**What pressure gives Al6CuRu2 (C2/m) the wanted density**

I want the pressure at which Al6CuRu2 (C2/m) has a density of 5.732 g/cm³, to within 0.020 g/cm³. The runs are PBE calculations in GPAW 26.7.0. The settings available to me are 0, 2.5, 5 and 10 GPa, and no others.

At 0 GPa the first run gives 5.553 g/cm³.

Pressure raises the density. With the current value too low, that points me to 2.5 GPa, and the run there gives 5.650 g/cm³.

From a straight line through the last two runs the target should lie at about 4.6 GPa. At 5 GPa, the closest I can use, I get 5.741 g/cm³.

That is inside the tolerance, and I need no further runs.